Target: a formation energy of 0.3082 eV/atom, within 0.0200 eV/atom, among 10 crystals that contain iron. Candidates are computed in turn with PBEsol in VASP.

From earlier calculations, the candidates have the following mean nearest-neighbour distances:

| candidate | mean nearest-neighbour distance (Å) |
|---|---|
| Fe3Co3PtW (P-4m2) | 2.532 |
| Fe4Ni3 (I4mm) | 2.439 |
| Nb4Fe3RuSb4 (P-43m) | 2.567 |
| MgFeCuMo (P4mm) | 2.572 |
| Fe5SiB2 (I4/mcm) | 2.084 |
| Fe2Ni3 (R-3m) | 2.457 |
| MnFeAu2 (Pmmm) | 2.694 |
| SrZrFe4Ge4 (C2/m) | 2.445 |
| FePO4 (P6_422) | 1.589 |
| FePt3 (Cmmm) | 2.717 |

The choice is guided by earlier results for crystals that contain iron: a larger mean nearest-neighbour distance has mostly come with a higher formation energy.

First up is Fe4Ni3, at 0.0027 eV/atom.

Since the result falls short of the target, the next candidate is chosen with a larger mean nearest-neighbour distance. This is MgFeCuMo, with a mean nearest-neighbour distance of 2.572 Å, and its calculation yields 0.3102 eV/atom.

That matches the target of 0.3082 eV/atom, so this is the crystal sought, found after two runs.